Looking through selenium-doped crystals for a given change in volume per atom

We want a crystal with a change in volume per atom of 6.11 %, give or take 0.08 %, from a set of 14 selenium-doped crystals. Each candidate gets its own r2SCAN+D3(BJ) calculation in VASP 6.6.1.

For reference, the table below gives the distance to the site's neighbours of the candidates, taken from earlier calculations.

```
candidate  crystal structure                      defect  mean distance to neighbours (Å)
WS2                 P6_3/mmc  Se-doped, cell of 24 atoms                             2.52
BiSBr                   Pnma  Se-doped, cell of 24 atoms                             2.93
WMoS4                     Cm  Se-doped, cell of 36 atoms                             2.53
ZrCl4                   P2/c  Se-doped, cell of 30 atoms                             2.52
PtTe2              CdI2 type  Se-doped, cell of 27 atoms                             2.60
WMo3S8                  Pmm2  Se-doped, cell of 24 atoms                             2.52
Sb2Te3                  R-3m  Se-doped, cell of 35 atoms                             2.81
BN                  wurtzite  Se-doped, cell of 36 atoms                             1.87
Hf3Te2                I4/mmm  Se-doped, cell of 25 atoms                             2.75
TiMoS4                 P-6m2  Se-doped, cell of 24 atoms                             2.54
GeS2                P4_2/nmc  Se-doped, cell of 24 atoms                             2.35
As2TeC2                P-3m1  Se-doped, cell of 35 atoms                             2.39
WMoTeS3                 P3m1  Se-doped, cell of 24 atoms                             2.54
ZrMoS4                 P-6m2  Se-doped, cell of 24 atoms                             2.57
```

Earlier results for selenium-doped crystals show that those with a larger distance to the site's neighbours mostly have a smaller change in volume per atom. We use this to choose the next candidate. The search opens with Se-doped Sb2Te3, whose change in volume per atom is -0.80 %. The value falls short, so we pick Se-doped BN, with a smaller distance to the site's neighbours of 1.87 Å. Its result is 6.06 %. That matches 6.11 % within the tolerance, so this is our crystal.